To identify which of 14 crystals of three elements has a quasiparticle mass enhancement of 4.674 within 0.080, we calculate the candidates one at a time with PBEsol+DMFT in w2dynamics 1.1.5 on the bands of Quantum ESPRESSO 7.5. All crystal structures are relaxed beforehand with r2SCAN. DMFT describes the paramagnet at 600 K.

Earlier calculations report the maximum lasting d-shell moment of all candidates, and the table below summarises these values.

```
candidate  structure  max. lasting moment of a d shell (μB)
LaRhSi         P2_13                                  0.034
FeGePb          Ima2                                  1.785
YFeCo           Imma                                  1.734
Ba2NbO4       I4/mmm                                  0.377
TaPt6Mo        P-6m2                                  0.239
ScNbC2          R-3m                                  0.057
TiV3N4         Pm-3m                                  0.619
Ni5GeAs       P4/mmm                                  0.061
ZrInNi4        F-43m                                  0.089
HfNbN2          Pmm2                                  0.127
AlNi5As       P4/mmm                                  0.018
TaW5Mo2       I4/mmm                                  0.000
V2W3C5         P-6m2                                  0.227
FeRu5Sn6        C2/m                                  2.595
```

We rely on earlier results for crystals of three elements, in which a larger maximum lasting d-shell moment mostly accompanies a larger quasiparticle mass enhancement, to select among the candidates.

For TaPt6Mo, the first candidate, we obtain a quasiparticle mass enhancement of 1.087. The value falls short of the target, and we choose FeGePb, whose maximum lasting d-shell moment is larger at 1.785 μB. It gives 4.636. This crystal is the one sought, and the search ends.